Target band gap among crystals that contain aluminium

The aim is to find a crystal among 10 crystals that contain aluminium whose band gap is 0.403 eV, accurate to 0.100 eV. Candidates are run one at a time with LDA in SIESTA 5.4.2. For the structures, we used geometries relaxed with PBEsol.

Below, each candidate is listed with its known mean atomic mass.

| candidate | mean atomic mass (u) |
|---|---|
| CaZrAl2O6 (Imm2) | 28.13 |
| AlGaO3 (R32) | 28.94 |
| MgZrAlRu (F-43m) | 60.90 |
| Al2NiRu (P4/mmm) | 53.43 |
| Al4SbAsP2 (Pmm2) | 45.82 |
| AlGaCo2Cu2Ru2 (P4mm) | 67.98 |
| GaAlAs2 (P3m1) | 61.64 |
| AlGa2SbP2 (I-4m2) | 58.36 |
| AlCoCuIr (I-4m2) | 85.42 |
| Al3Cu2Ir (P4/mmm) | 66.71 |

For crystals that contain aluminium, previous results suggest that the band gap is usually smaller when the mean atomic mass is higher. This steers the search. For Al2NiRu, the first candidate, the calculated band gap is 0.000 eV. The result is too low. Choosing a lower mean atomic mass, we take Al4SbAsP2, whose mean atomic mass is 45.82 u, and get 0.434 eV. The result meets the target of 0.403 eV, so this is the crystal we wanted.